Finding a crystal with a chosen mean nearest-neighbour distance among crystals of space group C2/m

Which of these 11 crystals of space group C2/m has a mean nearest-neighbour distance of 2.32 Å, within 0.02 Å? The mean nearest-neighbour distance is calculated for one candidate at a time with PBE in VASP 6.6.1. Already known for all candidates is the mean atomic mass, listed below.

```
candidate	mean atomic mass (u)
Sc4InN5	36.5
Li2O3	12.4
TiTa3C4	79.8
Ba2SiN2Cl2	57.4
ZrCS	45.1
FeNi	57.3
Li3Al2GaO6	20.0
TiWO4	49.3
ZrHf5C6	88.0
IrTe2	149.1
Cr2CuS4	42.3
```

Among crystals of space group C2/m, a higher mean atomic mass has mostly gone with a larger mean nearest-neighbour distance in earlier results. That guides the choice here.

1. We start with IrTe2 and get 2.66 Å.
2. Since the result is too high, we turn to ZrHf5C6, which has a lower mean atomic mass (88.0 u). It gives 2.32 Å.

This crystal meets the target, and we stop.